## On the share of Th replaced by Sc at which Th (fcc) attains a set mean nearest-neighbour distance

Sought: the share of Th replaced by Sc at which the mean nearest-neighbour distance of Th (fcc) reaches 3.4528 Å, within 0.0100 Å. This is answered by calculations with PBEsol in the unnamed plane-wave code. Runs can be performed at the following settings only: 0, 25, 50 and 75 %.

At 75 %, the first result is 3.2933 Å.

The result from the first run, made at one end of the settings, is too low. The search is thus confined to one side, and 25 % follows. The value obtained is 3.4501 Å.

This result lies within the tolerance, so no further runs are needed. Total: two runs.